At which strain along [110] under uniaxial stress does the density of ScHf4N5 (I4/m) come to 11.93 g/cm³, within 0.01 g/cm³? We answer this with SevenNet-l3i5 calculations in SevenNet 0.13.0. The settings we can compute are limited to -3, -2, -1 and 0 %.

The starting point is 0 %, with a result of 11.83 g/cm³. The value so far is too low. Since stretching a crystal usually lowers its density, the next setting to try is -1 %, which gave 11.88 g/cm³. Drawing a straight line through the last two results puts the target at about -2.0 %. We run at -2 %, the closest setting available, and get 11.93 g/cm³. That falls within the tolerance, which finishes the search after three runs.

For reference, here are all the runs described above, in the order we made them.

```
strain (%)  density (g/cm³)
0                     11.83
-1                    11.88
-2                    11.93
```